Finding the strain along [010] under uniaxial stress at which In3Ag3SnSb (Pmm2) reaches a target uniaxial stress

The exercise asked at which strain along [010] under uniaxial stress the uniaxial stress of In3Ag3SnSb (Pmm2) reached 1.440 GPa, within 0.200 GPa. Calculations with PBEsol in the unnamed plane-wave code were used to answer it. Only -2.4, -1.2, +1.2 and +2.4 % were open to calculation, so the answer had to be chosen from among these values.

We began at -1.2 % and obtained -0.859 GPa. At this stage the value was too low. It is known that more stretching needs more tensile stress. The search therefore continued with +1.2 %, and the result was 0.846 GPa.

From the last two runs, a linear estimate put the target at about +2.0 %. The nearest setting we could use was +2.4 %. It gave 1.511 GPa. The value was within the tolerance of the target, which ended the search.